We search for the pressure that brings the lattice parameter b of NbW2MoSe8 (Imm2) to 25.06 Å. The tolerance is 0.04 Å. All runs use LDA in SIESTA. Runs are possible only at 0, 1.5, 3 and 4.5 GPa.

At 1.5 GPa, the first run yields 24.65 Å.

So far the result is too low. Since pressure usually shortens the lattice parameters, the next run uses 0 GPa. The result is 25.03 Å.

This is within the tolerance of the target, 25.06 Å. The search ends here, after two runs.